Goal of this workflow: among 12 crystals that contain tin, find one whose effective electron mass is within 0.020 mₑ of 0.531 mₑ. The candidates are calculated one at a time in VASP at the PBE level. Structure relaxation was done in an earlier step, using r2SCAN.

From earlier calculations, the minimum direct gap of every candidate is already known:

| candidate | structure | minimum direct gap (eV) |
|---|---|---|
| Ba3Ti2SnO9 | Cmm2 | 2.473 |
| GeSnTeSe | R3m | 0.454 |
| Sn3N4 | Fd-3m | 0.499 |
| SrSn2PbO6 | P4/mmm | 2.411 |
| Zn4SiSnO8 | I-4 | 1.874 |
| SnSiO4 | Fmmm | 2.395 |
| SnSiO4 | P2_1 | 3.208 |
| MgCdSnO3 | Pmm2 | 0.922 |
| Hf2Sn2SeS7 | Cm | 0.297 |
| ZnAg2SnS4 | Pmn2_1 | 0.444 |
| Si7SnC8 | P3m1 | 2.508 |
| ZnCdSnO3 | Pmm2 | 0.819 |

Earlier results for crystals that contain tin show that those with a larger minimum direct gap mostly have a larger effective electron mass. This guides which candidate to try next.

To begin, we calculate Ba3Ti2SnO9 and obtain 1.130 mₑ. The result is above the target. Next is Hf2Sn2SeS7, whose minimum direct gap is smaller at 0.297 eV, and it comes out at 0.203 mₑ. Going by a straight line through the last two points, the target should sit at a minimum direct gap of about 1.067 eV. The best match still available is MgCdSnO3, with 0.922 eV. Its result is 0.397 mₑ. That is too low, so we move to a crystal with a larger minimum direct gap: SnSiO4 (Fmmm), at 2.395 eV. It gives 0.534 mₑ. This crystal meets the target within the tolerance. The search took four runs in total.